The strain along [010] under uniaxial stress at which the density of Hf2VC3 (C2/m) reaches 10.861 g/cm³, within 0.010 g/cm³, is sought by calculations with PBE in VASP. No settings other than -2, -1, 0, +1 and +2 % were considered in the runs.

The search is started at 0 %, which gives 10.798 g/cm³.

So far the value is too low. −2 % is tried next, since stretching a crystal usually lowers its density. It gives 10.925 g/cm³.

The target is estimated at about −1.0 % by a straight line through the last two points. A run at −1 %, the nearest available setting, gives 10.861 g/cm³.

This result lies within the tolerance, so no further runs are made.